At which biaxial strain in the (0001) plane the volume per atom of LaYAl2O6 (R32) comes to 10.43 Å³, within 0.04 Å³, is settled here by calculations with PBE in CP2K. Within this work, runs are possible at -2.4, -1.2, 0, +1.2 and +2.4 % and at no other settings.

A first run is made at 0 % and gives 10.82 Å³. It is known that stretching a crystal usually gives it more volume. With the present value too high, the next run therefore uses -1.2 %, which yields 10.62 Å³. Linear estimation from the last two runs gives about -2.3 %. Of the available settings, -2.4 % lies nearest, and it yields 10.42 Å³. The tolerance is satisfied at this point, which concludes the search.